We seek the pressure at which the volume per atom of PbAs2O6 (P-31m) reaches 12.367 Å³ within 0.050 Å³, using calculations with PBEsol in Quantum ESPRESSO 7.5. Calculations are available only at 0, 2.5, 5, 7.5 and 10 GPa.

Starting at 10 GPa, the result is 11.825 Å³. The value so far is too low. Since pressure lowers the volume per atom, the next setting is 7.5 GPa, which gives 12.018 Å³. A linear estimate from the last two runs puts the target at about 3.0 GPa. The nearest setting available is 2.5 GPa, which gives 12.460 Å³. Between 2.5 GPa and 7.5 GPa the result must pass the target, so we run at 5 GPa in between, obtaining 12.229 Å³. No setting meets the tolerance. The target 12.367 Å³ lies between the results for the neighbouring settings 2.5 GPa and 5 GPa, and neither is close enough. The closest is 2.5 GPa, with 12.460 Å³. Linear interpolation reaches the target at about 3.5 GPa.